Progress report: strain along [110] under uniaxial stress and the band gap of Zr3HfO8 (P-4m2)

This part concerns Zr3HfO8 (P-4m2). Using r2SCAN calculations in VASP 6.6.1, I search for the strain along [110] under uniaxial stress at which its band gap is 4.611 eV, give or take 0.010 eV. I have set up calculations at 0, +0.8, +1.6 and +2.4 % only. Settings between these values are not possible.

At 0 % I get 4.676 eV. Since the first value, taken at one end of the available settings, was too high, the remaining candidates all lie on a single side. Next comes +1.6 %, and it gives 4.526 eV.

The linear estimate from the last two runs is about +0.69 %. At +0.8 %, the nearest setting I can use, the result is 4.604 eV. This meets the target within the tolerance, so I concluded the search after three runs.